For CaMgGe (half-Heusler), the thickness of a film with (110) faces giving a mean nearest-neighbour distance of 2.7816 Å, within 0.0040 Å, is located through r2SCAN calculations in the unnamed plane-wave code. Only the following settings are available for runs: 4.8, 9.6, 14.4 and 19.2 Å.

At 19.2 Å, the result is 2.8689 Å. The first run already used a setting at the end of the range, and its value came out too high. That leaves only the settings on one side of it, so the next run uses 14.4 Å. It gives 2.8511 Å. The last step went the right way but not far enough. The next run, at 4.8 Å, gives 2.7790 Å. With this result inside the tolerance, the search ends. It took three runs.